At what biaxial strain in the (100) plane does the density of Zn2CdHgS4 (Cm) come to 5.45 g/cm³, within 0.01 g/cm³? I answered this with PBEsol calculations in VASP 6.6.1. The calculations were limited to the settings -3, -2, -1 and 0 %. Any answer therefore refers to one of these values rather than to a point in between.

The first run, at 0 %, gives 5.38 g/cm³.

It is known that stretching a crystal usually lowers its density. As the result up to this point was too low, this pointed towards -1 %, which gave 5.45 g/cm³. This lies close enough to the target of 5.45 g/cm³, and the search was therefore stopped after two runs.